# Screening crystals of two elements for a crystal with a given transverse speed of sound

Target: a transverse speed of sound of 1.81 km/s, with a tolerance of 0.06 km/s. Candidates: 10 crystals of two elements. Each is calculated in turn with CHGNet 0.3.0 in the chgnet package. Below, each candidate appears with its mean atomic mass, which is already known.

| candidate | mean atomic mass (u) |
|---|---|
| AuPd3 (Cmmm) | 129.06 |
| AlAs (wurtzite) | 50.95 |
| TaSi2 (P6_222) | 79.04 |
| Al2O3 (R3m) | 20.39 |
| CrN (rock salt) | 33.00 |
| TmMg3 (Cu3Au type) | 60.46 |
| YMg (CsCl type) | 56.61 |
| HfN (rock salt) | 96.25 |
| Mg2Ni (antifluorite) | 35.77 |
| AlPt3 (Cu3Au type) | 153.06 |

Earlier results for crystals of two elements show that those with a higher mean atomic mass mostly have a lower transverse speed of sound. We use this to guide the choice. We start with Mg2Ni. Its transverse speed of sound comes out as 2.29 km/s. The value is above the target. A higher mean atomic mass is therefore sought, and YMg (56.61 u) is calculated next, giving 1.62 km/s. From the last two results, a linear estimate places the target at a mean atomic mass of about 50.70 u. Among the candidates left, AlAs with 50.95 u is nearest. It gives 1.83 km/s. This crystal meets the target, and the search ends after three runs.